Using VASP with LDA, a series of runs for NaMnBi (P4/nmm) was made to locate the biaxial strain in the (110) plane that gives a minimum direct gap of 0.457 eV to within 0.006 eV. For every crystal, the structure entering these calculations had first been relaxed with r2SCAN. Runs are restricted to -1.5, -0.75, 0, +0.75 and +1.5 %.

Starting at 0 %, the calculation yields 0.422 eV. This is below the target, and since a single run does not show which direction to take, a second run follows at +0.75 %, giving 0.397 eV. A linear estimate from the last two points puts the target near -1.05 %, so the next run is at -0.75 %, the closest available setting. It yields 0.457 eV. With this value inside the tolerance, the search is complete.

In the table that follows, each run mentioned above appears in the order in which it was performed.

```
strain (%)  minimum direct gap (eV)
0                             0.422
0.75                          0.397
-0.75                         0.457
```